Among 10 crystals that contain tantalum, we look for a density of 6.58 g/cm³, within 0.06 g/cm³. Calculations with MACE-MPA-0+D3(BJ) in MACE 0.3.16 handle one candidate at a time. For every candidate, the mean atomic mass is already known:

```
candidate	mean atomic mass (u)
LaMg2TaO6 (R-3)	46.45
Sr2TaBiO6 (C2/m)	66.12
Ta2W2O11 (R-3m)	60.37
ScTaO4 (C2/c)	48.32
Li2TaPO6 (R-3)	32.18
CsLiTa2O6 (Amm2)	59.77
ScTaNbAlO8 (Cm)	39.48
Sr2Ta2O7 (Fd-3m)	59.01
SrLi2Ta2O7 (I4/mmm)	47.95
LaYTaNbO8 (C2)	52.47
```

Earlier results for crystals that contain tantalum show a pattern. Those with a higher mean atomic mass mostly have a higher density. That helps steer the search. We start with ScTaO4. The calculation gives 7.23 g/cm³. The result is too high. The next pick is ScTaNbAlO8, with a lower mean atomic mass of 39.48 u. It returns 5.04 g/cm³. A straight line through the last two results puts the target at a mean atomic mass of about 45.70 u. Of the candidates left, LaMg2TaO6 comes nearest, at 46.45 u. It gives 5.97 g/cm³. The result is too low. The next pick is SrLi2Ta2O7, with a higher mean atomic mass of 47.95 u. It returns 6.62 g/cm³. The result falls within the tolerance. This is the crystal the search set out to find.